## Finding the biaxial strain in the (001) plane that gives Ni3PdSi4 (Pm) a set mean nearest-neighbour distance

Goal: a mean nearest-neighbour distance of 2.316 Å ± 0.001 Å for Ni3PdSi4 (Pm), by varying the biaxial strain in the (001) plane. Calculations: PET-OMat-S, UPET. The available settings are -3, -1.5, 0, +1.5 and +3 %, and no others.

A first run at 0 % yields 2.320 Å.

Stretching a crystal usually moves its atoms apart. With the value too high, the search moves to -1.5 %, which gives 2.316 Å. This is within the tolerance of the target, so the search ends.